The ionisation energy of films with (110) faces: a search for a given value

Which of 13 films with (110) faces has an ionisation energy of 4.9 eV, within 0.2 eV, is examined here with HSE06 in the unnamed code, the ionisation energy being calculated for one candidate at a time. Prior to these calculations, the structures were relaxed with r2SCAN.

For each candidate, the band gap obtained in earlier calculations is given in the table below.

\begin{tabular}{lrrr}
\hline
candidate & crystal structure & film & band gap (eV) \\
\hline
TaCrO4(110) & I4\_1md & 4.6 Å & 3.6 \\
LaNiBi(110) & half-Heusler & 4.7 Å & 1.0 \\
BiAsSe(110) & Pnma & 8.7 Å & 1.4 \\
Li2VO2F(110) & C2/m & 7.9 Å & 1.8 \\
Hf2InPt2Sb(110) & I-42d & 4.5 Å & 0.3 \\
LuVO4(110) & I4\_1/amd & 10.0 Å & 4.2 \\
TiNiGe(110) & half-Heusler & 7.9 Å & 0.4 \\
HfO2(110) & P4\_2/mnm & 10.4 Å & 4.4 \\
BeSnSb2(110) & I-42d & 14.9 Å & 0.4 \\
AlN(110) & zinc blende & 13.9 Å & 4.0 \\
Ba2FeBiO6(110) & Fm-3m & 5.8 Å & 2.3 \\
Ti2GaPt2Sb(110) & I-42d & 10.7 Å & 0.2 \\
Mg2Ge(110) & antifluorite & 13.5 Å & 0.8 \\
\hline
\end{tabular}

The choice of candidates was guided by earlier results for films with (110) faces, according to which those with a larger band gap mostly show a higher ionisation energy.

The first candidate is HfO2(110), for which an ionisation energy of 8.0 eV is obtained. To lower the result, a crystal with a smaller band gap is selected: BiAsSe(110) (1.4 eV). Its calculation yields 5.0 eV. This crystal meets the target within the tolerance and is thus the one being looked for.